I was looking for one among 12 crystals with the cubic perovskite structure with a mean nearest-neighbour distance of 3.402 Å, to within 0.040 Å. Each candidate was calculated in turn in SIESTA 5.4.2 using vdW-DF-cx.

The mean atomic mass of each candidate was already known and is listed below.

| candidate | mean atomic mass (u) |
|---|---|
| SrSnO3 | 50.87 |
| PbZrO3 | 69.28 |
| SrZrO3 | 45.37 |
| KMgH3 | 13.29 |
| CsPbCl3 | 89.29 |
| CsNbSe3 | 92.55 |
| BaInH3 | 51.03 |
| PbTiO3 | 60.61 |
| LaAgO3 | 58.96 |
| BaLiH3 | 29.46 |
| SrHfO3 | 62.82 |
| CsPbI3 | 144.16 |

Earlier results for crystals with the cubic perovskite structure showed that those with a higher mean atomic mass mostly had a larger mean nearest-neighbour distance, so I used that to guide the choice.

My first pick was PbZrO3, with a result of 2.251 Å. The result was below the target, so the next candidate needed a higher mean atomic mass. I chose CsPbI3 (144.16 u), which gave 3.408 Å. That matched the target of 3.402 Å within the tolerance, which made this crystal the answer.